The task is to find the pressure at which the lattice parameter c of CdS (wurtzite) reaches 6.7545 Å, within 0.0070 Å. Calculations with PBE in VASP answer it. Only 0, 1, 2, 3 and 4 GPa can be used. Other settings are not available for runs.

The opening run uses 4 GPa. It yields 6.6948 Å. The value so far is too low. It is known that pressure usually shortens the lattice parameters. The next setting is therefore 3 GPa. It gives 6.7258 Å. The last two runs suggest, on a straight line, a setting of about 2.1 GPa. The nearest available one is 2 GPa. At 2 GPa, the value is 6.7592 Å. That is close enough to 6.7545 Å. No further runs are needed.